### Target shortest interatomic distance among crystals that contain lithium

Target: a shortest interatomic distance of 2.901 Å within 0.030 Å, among 13 crystals that contain lithium. Each candidate is calculated in turn with PBEsol in the unnamed code.

Known mean atomic mass of the candidates:

```
candidate	mean atomic mass (u)
Li2MnO2 (P-3m1)	20.16
LiNbO2 (P6_3/mmc)	32.96
LiC (Immm)	9.48
LiBr (rock salt)	43.42
LiFeP (P4/nmm)	31.25
Li2Si (R-3m)	13.99
LiFeAs (P4/nmm)	45.90
Rb2LiRhF6 (Fm-3m)	39.48
LiCl (rock salt)	21.20
Li2MnBr4 (Cmmm)	55.49
Rb2LiSbCl6 (Fm-3m)	51.23
Li3VS4 (P-43m)	25.00
Li3Bi (Fm-3m)	57.45
```

For crystals that contain lithium, earlier results link a higher mean atomic mass mostly to a larger shortest interatomic distance. The search uses this to choose candidates.

1. Starting with LiFeAs gives 2.308 Å.
2. The result is too low, so Li3Bi follows, with a higher mean atomic mass of 57.45 u. It yields 2.881 Å.

This crystal meets the target 2.901 Å within the tolerance and ends the search after two runs.